Using VASP with r2SCAN+rVV10, we calculate the lattice parameter a of 8 crystals with the Heusler structure that contain silver one at a time until one comes within 0.010 Å of 6.212 Å. Below we list the mean atomic mass, which is already available for all candidates.

| candidate | mean atomic mass (u) |
|---|---|
| LiAg2Sn | 85.35 |
| Li2AgAu | 79.68 |
| Cd2AgAu | 132.41 |
| Li2AlAg | 37.18 |
| Zn2AgAu | 108.90 |
| ZrZnAg2 | 93.09 |
| NiAg2Sn | 98.29 |
| CuAg2Sn | 99.50 |

Earlier results for crystals with the Heusler structure that contain silver show that those with a higher mean atomic mass mostly have a larger lattice parameter a, which helps guide the choice here. First up is Zn2AgAu, which gives 6.262 Å. That is too high, so we turn to a crystal with a lower mean atomic mass: CuAg2Sn, whose mean atomic mass is 99.50 u. It gives 6.505 Å. Contrary to expectation, CuAg2Sn takes us further from the target. The mean atomic mass is evidently not the whole story, and the search continues. With the result above the target, we try Li2AlAg, whose mean atomic mass of 37.18 u is lower. Its result is 6.209 Å. That makes it the crystal the search was after, and it ends after three runs.